# Which pressure brings PdMoTe4 (P-3m1) to the target volume per atom?

Using LDA in SIESTA, we look for the pressure at which PdMoTe4 (P-3m1) has a volume per atom of 24.13 Å³, give or take 0.04 Å³. The settings we can compute are limited to 0, 0.5, 1, 1.5 and 2 GPa.

The starting point is 1 GPa, with a result of 24.06 Å³. The value so far is too low. Since pressure lowers the volume per atom, the next setting to try is 0 GPa, which gave 24.48 Å³. With the target between the values at 0 GPa and 1 GPa, a run at 0.5 GPa, which sits between them, is the obvious next step. It gives 24.26 Å³. Between 0.5 GPa and 1 GPa the result crosses the target of 24.13 Å³, but there is no setting between them to try, and neither result is within the tolerance. The best we have is 1 GPa, at 24.06 Å³. A linear estimate puts the crossing near 0.83 GPa.